## Which of the point defects in crystals that contain tungsten has the wanted change in volume per atom

Which of 8 point defects in crystals that contain tungsten has a change in volume per atom of -1.26 %, within 0.20 %? The change in volume per atom is calculated for one candidate at a time with PBE+D3(BJ) in the unnamed plane-wave code.

The candidates and their distances to the site's neighbours, as found in earlier calculations, are these:

| candidate | crystal structure | defect | mean distance to neighbours (Å) |
|---|---|---|---|
| WMo3Se6S2 | Cm | Bi-doped, cell of 24 atoms | 2.715 |
| ReW3S8 | Pmm2 | 12.5% Cl | 2.691 |
| WMo3Se3S5 | Cm | Re-doped, cell of 24 atoms | 2.458 |
| WMoTe4 | P2_1/m | 6.25% P | 2.435 |
| WMoS4 | P-6m2 | 25% V | 2.344 |
| W2Mo2SeS7 | Cm | Sb-doped, cell of 24 atoms | 2.540 |
| WMoSe2S2 | P3m1 | P-doped, cell of 48 atoms | 2.421 |
| TaWSe3S | P3m1 | Bi-doped, cell of 24 atoms | 2.739 |

Among point defects in crystals that contain tungsten, a larger distance to the site's neighbours has mostly gone with a larger change in volume per atom in earlier results, and the search uses this.

The calculation for P-doped WMoSe2S2, the first candidate, gives -0.75 %. The last value is too high. A smaller distance to the site's neighbours points to WMoS4 with 25% V, at 2.344 Å, which gives -1.14 %. Its value matches the target of -1.26 % within the tolerance, so this is the crystal the search looked for.